## The strain along [110] under uniaxial stress required for a given minimum direct gap of Ba2IClF2 (P4mm)

The minimum direct gap of Ba2IClF2 (P4mm) depends on the strain along [110] under uniaxial stress. The setting at which it reaches 5.440 eV, within 0.004 eV, is located here by calculations with HSE06@PBE in GPAW. The crystal structures had previously been relaxed with PBEsol, and these calculations were made on the relaxed structures. The available settings are restricted to -1, -0.5, 0, +0.5 and +1 %, and no intermediate values can be computed.

The first run, at 0 %, gives 5.487 eV. The result lies above the target. To establish which way to move, a second run is made at -0.5 %, yielding 5.463 eV. According to a straight line through the last two points, the target lies at about -0.98 %. Of the available settings, -1 % is nearest. It yields 5.439 eV. This value lies within the tolerance, so no further runs are needed.